Which of the crystals of three elements has the target bulk modulus?

The aim is to find, among 11 crystals of three elements, one whose bulk modulus is 121 GPa to within 6 GPa. Each candidate is calculated in turn with PET-OMat-S, using UPET. For each candidate, the volume per atom from earlier calculations is as follows.

| candidate | volume per atom (Å³) |
|---|---|
| TiTaAl4 (P2/m) | 16.044 |
| YAlN2 (P-6m2) | 14.153 |
| Ag3AsSe4 (I-42m) | 26.900 |
| Ni2HgSn (P-6m2) | 17.597 |
| Co2WMo (Cmmm) | 13.039 |
| LaPdSb2 (P4/nmm) | 25.997 |
| Al4SeS3 (Pm) | 24.522 |
| Al2SbAs (P4/mmm) | 21.364 |
| AlB6Sb7 (Cm) | 19.828 |
| CrFeO3 (R32) | 10.444 |
| Al4InSb5 (Imm2) | 31.369 |

Among crystals of three elements, a larger volume per atom has mostly gone with a lower bulk modulus in earlier results. We use that to guide the choice.

1. To start, we calculate Al2SbAs and get 60 GPa.
2. Too low a value calls for a smaller volume per atom. The candidate YAlN2, with 14.153 Å³, is calculated next and gives 139 GPa.
3. A linear estimate based on the last two results gives a volume per atom of roughly 15.796 Å³. Among those left, TiTaAl4 is closest at 16.044 Å³. Its result is 120 GPa.

That matches the target of 121 GPa, and the search ends after three runs.